For MgZnSn2O6 (R3), the minimum direct gap should reach 1.91 eV, give or take 0.02 eV. The setting varied is the biaxial strain in the (0001) plane, and each run uses PBE+D3(BJ) in CP2K 2026.2. Runs are available only at the following settings: -2.4, -1.2, 0, +1.2 and +2.4 %.

The first calculation is done at 0 % and comes out at 1.81 eV. Since the result lies below the target and one run says nothing about the trend, a second run is made at -2.4 %. It yields 2.00 eV. Drawing a straight line through the last two results puts the target near -1.3 %. The closest setting on offer is -1.2 %, and it gives 1.91 eV. This is close enough to 1.91 eV, so no further runs are needed.